Exercise: at which biaxial strain in the (001) plane does the volume per atom of Bi3AsO7 (P-1) reach 14.498 Å³, within 0.020 Å³? Calculations with SevenNet-l3i5 in SevenNet answer this. Runs are possible only at -1, -0.5, 0, +0.5 and +1 %.

A first run at +1 % yields 14.796 Å³. With the value too high and given that stretching a crystal usually gives it more volume, the search moves to 0 %. Result: 14.599 Å³.

By a straight line through the last two runs, the target lies at about -0.51 %. Running -0.5 %, the closest available, yields 14.504 Å³. The result meets the target 14.498 Å³ within the tolerance, so no further run is needed.